For Mg (hcp) I wanted the share of Mg replaced by Al at which the density reaches 2.06 g/cm³, within 0.05 g/cm³. I searched for it with MACE-MPA-0 calculations in MACE 0.3.16. The available settings are 0, 37.5, 50, 87.5 and 100 %. No runs are possible between or beyond these values.

My first run was at 87.5 %. It gave 2.58 g/cm³. The result lies above the target, but one run says nothing about the direction, so I added a run at 100 %. That gave 2.72 g/cm³. A straight line through the last two runs reaches the target at about 41 %. The nearest setting available is 37.5 %, and it gave 2.08 g/cm³. Since this lies within the tolerance, no further runs were needed. The search took three runs in total.

Here is the complete list of runs, in the sequence in which I made them:

\begin{tabular}{lr}
\hline
share replaced (\%) & density (g/cm³) \\
\hline
87.5 & 2.58 \\
100 & 2.72 \\
37.5 & 2.08 \\
\hline
\end{tabular}